### Target ionisation energy of InCl (Cmcm) via control of thickness of a film with (001) faces

Target: ionisation energy of InCl (Cmcm) equal to 5.235 eV, tolerance 0.020 eV. Variable: thickness of a film with (001) faces. Method: HSE06@PBE. Program: GPAW. The crystal structures were relaxed beforehand with r2SCAN. Runs are available only at the following settings: 6.8, 11.3, 15.8 and 20.3 Å.

First run: setting 6.8 Å, result 5.655 eV.

Run 1 was made at an extreme setting, and its result was too high. The search therefore continues on one side only, with 11.3 Å. Result: 5.455 eV.

Direction correct, step insufficient. Next run at 20.3 Å: 5.235 eV.

This meets the target within the tolerance, which concludes the search.

The table records each run in the sequence in which it was performed.

| thickness (Å) | ionisation energy (eV) |
|---|---|
| 6.8 | 5.655 |
| 11.3 | 5.455 |
| 20.3 | 5.235 |